The question here is at which strain along [111] under uniaxial stress the transverse strain of Li3Cd (Fm-3m) reaches 0.14 %, within 0.03 %. Calculations with PET-OMAD-S in UPET 0.3.1 are used to answer it. Within this work, runs are possible at -1.5, -0.75, +0.75 and +1.5 % and at no other settings.

The first run, at -1.5 %, gives 0.27 %. It is known that a crystal that is stretched in one direction usually shrinks across it. With the present value too high, the next run therefore uses +0.75 %, which yields -0.15 %. Linear estimation from the last two runs gives about -0.80 %. Of the available settings, -0.75 % lies nearest, and it yields 0.13 %. With this value inside the tolerance, the search is complete after three runs.